The question here is which of 13 films that contain zinc has an ionisation energy of 5.62 eV, within 0.08 eV. The ionisation energy is calculated one candidate at a time with r2SCAN in VASP 6.6.1.

From previous calculations, the mean nearest-neighbour distance is known for all of the candidates. These values are collected in the table.

| candidate | crystal structure | film | mean nearest-neighbour distance (Å) |
|---|---|---|---|
| MgZnO2(10-10) | R-3m | 3.5 Å | 1.98 |
| MgZn3Cd2S6(10-10) | P31m | 17.6 Å | 2.36 |
| ZnO(10-10) | wurtzite | 8.5 Å | 1.90 |
| ZnSiO3(11-20) | R3m | 9.4 Å | 1.74 |
| ZnCdTe2(100) | Pmn2_1 | 9.0 Å | 2.65 |
| ZnGa2S4(101) | I-42m | 4.7 Å | 2.18 |
| ZnSi2SnO6(001) | C2/c | 5.1 Å | 1.69 |
| SrZn2P2(11-20) | P-3m1 | 8.1 Å | 2.51 |
| CaZn2P2(10-11) | P-3m1 | 6.1 Å | 2.43 |
| MgZn2O3(010) | Imm2 | 4.8 Å | 1.88 |
| ZnCd2SeS2(100) | I-4m2 | 4.1 Å | 2.38 |
| MgZnTe2(11-20) | R3m | 6.6 Å | 2.64 |
| ZnSe(10-10) | P6_3mc | 6.9 Å | 2.36 |

For films that contain zinc, previous calculations suggest that a larger mean nearest-neighbour distance usually goes together with a smaller value of the ionisation energy. The search made use of this trend.

ZnGa2S4(101) is calculated first, with a result of 6.60 eV. The value is too high. The next choice is therefore MgZnTe2(11-20), which has a larger mean nearest-neighbour distance of 2.64 Å, and its result is 5.71 eV. Since the result is above the target, a crystal with a larger mean nearest-neighbour distance is chosen next. This is ZnCdTe2(100), whose mean nearest-neighbour distance is 2.65 Å, and it gives 5.65 eV. This matches the target of 5.62 eV within the tolerance, so the search among the crystals ends here.